Which of 9 crystals of space group I-4 has a bulk modulus of 48.68 GPa, within 3.00 GPa? You calculate the bulk modulus for one candidate at a time with MACE-MPA-0 in MACE. For each candidate we already know the volume per atom from previous calculations, as the table shows.

| candidate | volume per atom (Å³) |
|---|---|
| HfSnTe4 | 39.57 |
| AgGeBO4 | 12.46 |
| AlCd2CuSe4 | 25.92 |
| Cu4SiSnO8 | 12.50 |
| NaGa2AgTe4 | 33.57 |
| MgZn4S5 | 20.77 |
| Mg4SiSnO8 | 12.92 |
| B2AsPO8 | 11.72 |
| HfSi4C5 | 11.60 |

Earlier results for crystals of space group I-4 show that a larger volume per atom mostly goes with a lower bulk modulus. We use this to choose the next candidate. You start with HfSi4C5, which gives 189.38 GPa. Too high, so you choose HfSnTe4, whose volume per atom is larger at 39.57 Å³. The calculation gives 9.93 GPa. Joining the last two results by a straight line, you expect the target at a volume per atom of about 33.53 Å³. You pick NaGa2AgTe4, at 33.57 Å³, and get 28.31 GPa. The last two points suggest, on a straight line, a volume per atom of roughly 26.92 Å³. Among the remaining crystals AlCd2CuSe4 is closest, at 25.92 Å³. Its result is 49.45 GPa. That matches the target of 48.68 GPa, and the search ends after four runs.